Using PBE in VASP, runs at several settings of biaxial strain in the (001) plane are made until the density of KCl (rock salt) lies within 0.006 g/cm³ of 1.945 g/cm³. Results can be obtained for -3.6, -2.4, -1.2 and 0 %, and for no other settings.

The first run, at 0 %, gives 1.905 g/cm³. Next step: -1.2 %, chosen because the value is too low and stretching a crystal usually lowers its density. This run gives 1.943 g/cm³. The search therefore ends here, after two runs, with a result close enough to 1.945 g/cm³.